Which of 10 crystals of space group Cm that contain phosphorus has a volume per atom of 21.25 Å³, within 0.40 Å³, is settled here by calculating the candidates one after another with optB88-vdW in SIESTA. Each candidate's mean atomic mass is known in advance, as the following table shows.

```
candidate	mean atomic mass (u)
In6AsP5	76.6
AsP3	42.0
Al6AsP5	32.6
Ga3InAsP3	61.5
KPH2SO3	19.0
Ga3SbAsP3	62.3
Al4PN3	22.6
B6AsP5	24.6
Ga6AsP5	54.0
AlGa3AsP3	50.5
```

Within crystals of space group Cm that contain phosphorus, earlier results show that the volume per atom is mostly larger where the mean atomic mass is higher. This tendency guides the selection.

For Al4PN3, the first candidate, the volume per atom comes out as 13.04 Å³. Since the value is too low, a crystal with a higher mean atomic mass is chosen next. This is Ga6AsP5, with 54.0 u, and it gives 21.76 Å³. Drawing a straight line through the last two results places the target near a mean atomic mass of 52.2 u. The closest remaining candidate is AlGa3AsP3, with 50.5 u, which yields 21.97 Å³. Against the rule of thumb, AlGa3AsP3 lands further from the target, which shows that mean atomic mass alone does not decide the outcome. The search goes on. Next comes AsP3, chosen for its lower mean atomic mass of 42.0 u because the last result was too high, and it yields 21.43 Å³. After four runs, AsP3 is found to meet the target of 21.25 Å³ with 21.43 Å³.